To find which of 9 crystals of space group Pm reaches a density of 6.1 g/cm³ within 0.2 g/cm³, candidates are calculated in turn with PBE in VASP 6.6.1.

The mean atomic mass is already known for each candidate and is listed in the following table.

```
candidate    mean atomic mass (u)
HfTa2WSi4                  104.57
Ti4Ni4SiGe3                 56.02
TaNbO5                      50.55
In3Ag2AuSn2                124.32
Al2Ga2AsP3                  45.16
Y3Sc4InN8                   42.09
Li6WSiO8                    23.85
NbSiC2                      36.25
Ni3Pd2PtSi3                 74.25
```

Previous work on crystals of space group Pm indicates that a higher mean atomic mass usually accompanies a higher density. This relation helps decide which candidate to try next. For NbSiC2, the first candidate, the result is 4.9 g/cm³. The value is below the target. The next candidate therefore has a higher mean atomic mass: TaNbO5, at 50.55 u, gives 6.0 g/cm³. Its result matches the target of 6.1 g/cm³ within the tolerance, so the search stops after two runs with this crystal.